# Crystals that contain magnesium: identification of a crystal with a target shear modulus

This section searches 14 crystals that contain magnesium for a shear modulus of 106.36 GPa, within 3.00 GPa. Calculations are done individually with Quantum ESPRESSO, using PBEsol. Values of formation energy for each candidate, from earlier calculations, are listed below.

```
candidate  structure  formation energy (eV/atom)
MgCdO2          Pmmn                     -1.8634
Mg2HgO3       I4/mmm                     -1.7543
Mg6SbAs3          Cm                     -0.5352
MgHgO2          R-3m                     -1.5969
Mg2ZnCdO4         Pm                     -1.9382
MgAs2O6         C2/m                     -1.4536
CaMg3O4        Pm-3m                     -2.7274
MgCdHgS3        P3m1                     -0.7379
MgCdSe2         P3m1                     -0.8819
MgZnCdS3      C222_1                     -0.9458
MgSe        wurtzite                     -1.2159
MgGa2O4       spinel                     -2.2208
Mg4H5F3         Imm2                     -1.4426
BaMg2SbAs       C2/m                     -0.8554
```

Earlier results show that shear moduli of crystals that contain magnesium mostly fall as their formation energies rise. The choice of candidates follows this. The search starts with MgCdHgS3, which gives 16.72 GPa. Since the value is below the target, CaMg3O4 is chosen next for its lower formation energy of -2.7274 eV/atom. It yields 105.29 GPa. With this result the target of 106.36 GPa is met. This is the crystal sought.